The question here is at which biaxial strain in the (001) plane the volume per atom of LaB6 (Pm-3m) reaches 10.374 Å³, within 0.040 Å³. Calculations with PBEsol in VASP answer it. Since the calculations can only be done at -1.5, 0, +1.5 and +3 %, the question really comes down to which of these settings gets closest.

At 0 %, the starting point, the result is 10.070 Å³.

The current result is too low, and stretching a crystal usually gives it more volume. Putting those two together, the next setting to try was +1.5 %. It gave 10.358 Å³.

This is close enough to the target of 10.374 Å³, and the search ends after two runs.